Volume per atom across crystals of space group Amm2: finding a match to the target

Among 12 crystals of space group Amm2, I looked for one with a volume per atom of 12.25 Å³ (within 0.70 Å³), calculating the candidates one after another with r2SCAN in GPAW 26.7.0. For all candidates the mean atomic mass is known in advance, as shown in the following table.

```
candidate      mean atomic mass (u)
CaTiO3                        27.19
TiVB2                         30.11
CaLaAuSi3                     76.70
Pd4Pt2Si3                    100.01
CdCu4HgSn2Te8                114.09
Y2Mg3Cd5                      81.28
In4SbP3                       84.25
Ni4Si3Ge                      48.96
AlGa3BiAs3                    83.74
LiAg3Pd2H4                    54.74
Cu6SbAsSe8                    75.61
Ti2TaPd3Ge3                   90.43
```

The choice of candidates is guided by earlier results for crystals of space group Amm2, in which a higher mean atomic mass has mostly gone together with a larger volume per atom. The search begins with In4SbP3, for which the volume per atom is 27.83 Å³. The result is too high, so a crystal whose mean atomic mass is lower comes next. That is TiVB2 (30.11 u), which gives 9.78 Å³. The value falls short, so the next choice is Ni4Si3Ge, whose mean atomic mass of 48.96 u is higher. Its result is 11.81 Å³. Since this meets the target value 12.25 Å³, the search is finished.